## Finding the share of S replaced by Se at which Na2S3 (Cmc2_1) reaches a given lattice parameter a

The lattice parameter a of Na2S3 (Cmc2_1) depends on the share of S replaced by Se. We seek the setting that gives 6.9963 Å, within 0.0200 Å, using calculations with r2SCAN in GPAW 26.7.0. The search is restricted to the settings at which runs can be performed, namely 0, 16.7, 66.7, 83.3 and 100 %.

A first calculation at 83.3 % gives a value of 7.3111 Å.

The result lies above the target. To learn in which direction to move, we make a second run at 66.7 % and obtain 7.2251 Å.

From a linear estimate based on the last two runs, the target should be reached at about 23 %. The run at 16.7 %, the nearest possible setting, gives 7.0041 Å.

This value is close enough to 6.9963 Å, and the search is complete after three runs.

The table that follows records each of the preceding runs, listed in the order in which they were carried out.

| share replaced (%) | a (Å) |
|---|---|
| 83.3 | 7.3111 |
| 66.7 | 7.2251 |
| 16.7 | 7.0041 |